**A search of crystals of space group Amm2 that contain carbon for a given density of states near the Fermi level**

Among 10 crystals of space group Amm2 that contain carbon, one with a density of states near the Fermi level of 0.369 states/eV per atom, within 0.020 states/eV per atom, is sought. Calculations use r2SCAN in VASP, one candidate per run.

The table lists the volume per atom of every candidate, taken from earlier calculations.

| candidate | volume per atom (Å³) |
|---|---|
| Ta2MoCN2 | 11.4 |
| GePb4C3 | 21.9 |
| NbW2CN2 | 10.5 |
| Ta2NbCN2 | 11.7 |
| TaNb4C5 | 11.6 |
| Si3Ge2SnC2 | 16.4 |
| TaV2CN2 | 9.6 |
| GeSn4C3 | 19.0 |
| Ta3CN2 | 11.7 |
| ZrSi3Ge2C2 | 16.5 |

For crystals of space group Amm2 that contain carbon, earlier results link a larger volume per atom to a lower density of states near the Fermi level in most cases. This trend guides which candidate comes next.

GeSn4C3 is calculated first and gives 0.066 states/eV per atom.

The value is too low. Ta2NbCN2, whose volume per atom is smaller at 11.7 Å³, gives 0.215 states/eV per atom.

To raise the value, TaV2CN2 (volume per atom 9.6 Å³, so smaller) is tried: 0.587 states/eV per atom.

A straight line through the last two results puts the target at a volume per atom of about 10.8 Å³. Closest among those left is NbW2CN2 (10.5 Å³), which gives 0.315 states/eV per atom.

The results and the guiding rule place the required volume per atom between 9.6 Å³ and 10.5 Å³, for a target of 0.369 states/eV per atom. No remaining candidate has a volume per atom in that range, so the search ends here. The nearest value obtained was 0.315 states/eV per atom, for NbW2CN2.